Using VASP 6.6.1 at the HSE06 level, we search for the biaxial strain in the (001) plane that brings the band gap of Zr2HfTiO8 (Cmmm) to 4.101 eV within 0.007 eV. The structures used here come from relaxations with PBE. The accessible settings are limited to -3, -2, -1 and 0 %.

A first calculation at -3 % returns 4.236 eV. Starting from the outermost setting produced a result that was too high. This leaves one side of the range, and -2 % is tried next, giving 4.191 eV. The linear estimate from the last two runs is about 0.0 %. At 0 %, nearest to it, the result is 4.104 eV. This value is within the tolerance, and the search stops here after three runs.